Finding the share of Na replaced by Cu that gives Na3CaYS4 (P-43m) a chosen density

The task here is to find the share of Na replaced by Cu that brings the density of Na3CaYS4 (P-43m) to 2.80 g/cm³, with a tolerance of 0.08 g/cm³. The answer comes from calculations with PBEsol using VASP. Calculations are available only at the following settings: 0, 33.3, 66.7 and 100 %.

At 66.7 %, the first calculation gives 3.28 g/cm³. The value is too high. Since one run cannot tell us in which direction to move, we try a second setting, 33.3 %, and obtain 2.75 g/cm³. This is within the tolerance of the target, so the search ends here. For exactly 2.80 g/cm³, interpolation between the runs gives about 36.5 %.